# Adjustment of pressure to set the lattice parameter a of WS2 (P6_3/mmc)

The aim was to find the pressure at which the lattice parameter a of WS2 (P6_3/mmc) reached 3.126 Å, within 0.001 Å. This was answered with MACE-MPA-0+D3(BJ) calculations in MACE. Only the settings 0, 1, 2 and 3 GPa were available for the runs.

The first run, at 0 GPa, gave 3.147 Å. The result up to this point was too high, and pressure usually shortens the lattice parameters. The search therefore went on with 1 GPa, which gave 3.140 Å. From the last two runs, a linear estimate pointed to about 3.0 GPa. At 3 GPa, the nearest setting available, the result was 3.126 Å. This was close enough to 3.126 Å, and the search was closed after three runs.